We search 10 crystals of space group P4mm for one with a band gap of 1.46 eV, within 0.06 eV. Each candidate is calculated in turn with PBE in FLEUR MaX-R8.1. We took the structures as relaxed with PBE+D3(BJ) and did not relax them again. For guidance, the table below gives the known mean atomic mass of each candidate.

```
candidate  mean atomic mass (u)
Ca2H2BrCl                 32.92
In2BiSb                  140.09
MgSnO2                    43.75
CuSnO2                    53.56
LuCuCl2F2                 57.90
TlSbO2                    89.53
InCuCl2F2                 47.88
YCuCl2F2                  43.56
AuBiO2                   109.49
ZnSnO2                    54.02
```

Earlier results for crystals of space group P4mm show that those with a higher mean atomic mass mostly have a smaller band gap. This guides the choice of candidates.

For Ca2H2BrCl, the first candidate, the band gap is 3.98 eV. Since the value is too high, we move to AuBiO2, which has a higher mean atomic mass (109.49 u). The result is 0.00 eV. From the last two results, a linear estimate suggests a mean atomic mass of about 81.40 u. We take TlSbO2, the nearest remaining crystal at 89.53 u, and get 1.13 eV. Too low, so we pick a lower mean atomic mass. For ZnSnO2, with 54.02 u, we get 1.49 eV. This crystal meets the target of 1.46 eV, so the search stops after four runs.